A search of crystals with the rock-salt structure for a given minimum direct gap

Among 10 crystals with the rock-salt structure, one is to be found whose minimum direct gap equals 9.1 eV within a tolerance of 0.1 eV. The candidates are calculated one after another, with WC in FLEUR. The calculations were performed on structures previously relaxed with PBEsol.

Below, each candidate is listed together with its known mean atomic mass.

| candidate | mean atomic mass (u) |
|---|---|
| GeTe | 100 |
| SrO | 52 |
| RbCl | 60 |
| CaSe | 60 |
| NaH | 12 |
| LiF | 13 |
| CaTe | 84 |
| RbH | 43 |
| AlN | 20 |
| KBr | 60 |

Earlier results for crystals with the rock-salt structure show a tendency for a higher mean atomic mass to go with a smaller minimum direct gap, and this tendency guides the search. CaTe is calculated first. The result is 2.5 eV. Since the result falls short of the target, the next candidate should have a lower mean atomic mass. LiF is chosen (13 u), and 9.1 eV is obtained. This crystal meets the target within the tolerance, and no further candidates are examined after two runs.